Sought: the pressure at which CaTi2PbO6 (P4/mmm) has a density of 6.013 g/cm³, within 0.008 g/cm³. Calculations with SevenNet-0 in SevenNet. Calculations can be run at 0, 1.5, 3 and 4.5 GPa and at no other settings.

The first run, at 3 GPa, gives 6.115 g/cm³. 1.5 GPa comes next, because the value is too high and pressure raises the density. It yields 6.064 g/cm³. The last two runs, joined by a straight line, put the target near 0.0 GPa. At 0 GPa, the closest setting available: 6.013 g/cm³. The search is complete after three runs, as this result lies within tolerance.